## Pressure and the minimum direct gap of Zr2HfGeO8 (P-4m2)

The aim is to find the pressure at which Zr2HfGeO8 (P-4m2) has a minimum direct gap of 1.108 eV within 0.010 eV, using optB88-vdW calculations in CP2K. Before the property calculations, each structure was relaxed with PBE. Runs are available only at 0, 2.5, 5 and 10 GPa.

A first calculation at 0 GPa yields 1.010 eV.

With the first run at an end of the range and its result too low, the remaining candidates lie on one side. 2.5 GPa is run next and gives 1.061 eV.

A linear estimate from the last two runs puts the target near 4.8 GPa. The closest setting available is 5 GPa, and it yields 1.111 eV.

The search is complete after three runs, since this value is within the tolerance.